Identification of a crystal with a specified density of states near the Fermi level among films with (110) faces

Among 10 films with (110) faces, a crystal with a density of states near the Fermi level of 0.36 states/eV per atom ± 0.04 states/eV per atom is sought. Candidates are calculated one after another using CP2K at the PBE level. Values of mean nearest-neighbour distance from earlier calculations are given for all candidates in the following table.

```
candidate,crystal structure,film,mean nearest-neighbour distance (Å)
ZnNi(110),P4/mmm,3.8 Å,2.4533
NbRuO2(110),–,"8 Å, Ru at the surface",2.0253
NiPtRu2(110),P4mm,9.5 Å,2.5612
Hf7Ta2C9(110),–,"14 Å, Ta at the surface",2.2379
NbC(110),zinc blende,5.1 Å,2.0353
ZrHfC2(110),P4/mmm,9.3 Å,2.2742
PdIr(110),P4/mmm,9.7 Å,2.6812
WO2(110),P4_2/mnm,10.5 Å,1.9514
Al2NiCu(110),P4/mmm,6.1 Å,2.4983
YAuPb(110),half-Heusler,7.1 Å,2.9541
```

In earlier results for films with (110) faces, the mean nearest-neighbour distance and the density of states near the Fermi level mostly rise together: a larger mean nearest-neighbour distance goes with a higher density of states near the Fermi level. This trend is used in selecting the next candidate. A first calculation for NbRuO2(110) gave a density of states near the Fermi level of 0.70 states/eV per atom. Since the value was above the target, WO2(110) was tried next, with a smaller mean nearest-neighbour distance of 1.9514 Å. The result was 0.36 states/eV per atom. With this result inside the tolerance, the search among the crystals was concluded after two runs.